Finding the strain along [001] under uniaxial stress that sets the transverse strain of Sr2TiNbO6 (P4/mmm)

For Sr2TiNbO6 (P4/mmm), the transverse strain should be 0.33 %, within 0.03 %. Which strain along [001] under uniaxial stress gives this? PBEsol calculations in the unnamed plane-wave code are used to find out. The available settings are -1.6, -0.8, +0.8 and +1.6 %, and no others.

The calculation at +1.6 % comes first. It gives -0.30 %. The value so far is too low. We know that a crystal that is stretched in one direction usually shrinks across it. So the next setting is +0.8 %. It gives -0.15 %.

Draw a straight line through the last two results. It meets the target near -1.76 %. So the next run is at -1.6 %, which gives 0.33 %. That is close enough. The search took three runs.